# Determination of the biaxial strain in the (010) plane that yields a prescribed mean nearest-neighbour distance in Ni4SiGe3 (Pm)

The biaxial strain in the (010) plane at which the mean nearest-neighbour distance of Ni4SiGe3 (Pm) reaches 2.292 Å, within 0.001 Å, is sought here by calculations with LDA in CP2K. The settings considered here are restricted to -1.5, 0, +1.5 and +3 %.

Starting at 0 %, the calculation gives 2.275 Å.

It is known that stretching a crystal usually moves its atoms apart. With the current value too low, the calculation was therefore repeated at +1.5 %, which yielded 2.284 Å.

From a straight line through the two most recent results, the target is expected at about +2.8 %. The run is made at +3 %, the nearest available setting, and gives 2.292 Å.

This lies within the tolerance, and the search was concluded after three runs.